**Search over biaxial strain in the (001) plane for a target mean nearest-neighbour distance in AlGa5N6 (Cm)**

At which biaxial strain in the (001) plane does the mean nearest-neighbour distance of AlGa5N6 (Cm) come to 1.9225 Å, within 0.0010 Å? We answer this with PET-OMAD-S runs in UPET 0.3.1. The only settings we can calculate are -1.6, -0.8, 0, +0.8 and +1.6 %.

We start at 0 % and get 1.9285 Å. The value so far is too high. Since stretching a crystal usually moves its atoms apart, the next run moves to -0.8 %, which gives 1.9220 Å. That is within the tolerance. The search takes two runs in total.